The question is what biaxial strain in the (0001) plane brings the density of CdCl2 (R-3m) to 4.00 g/cm³, give or take 0.01 g/cm³. It is settled by PBE+D3 calculations in VASP 6.6.1. The choice is restricted to 0, +1, +2 and +3 %.

First run at +1 %: the result is 3.95 g/cm³.

So far the result is too low. It is known that stretching a crystal usually lowers its density. The search therefore moves to 0 %, which gives 3.99 g/cm³.

That meets the target of 4.00 g/cm³ within the tolerance, so no further runs are needed.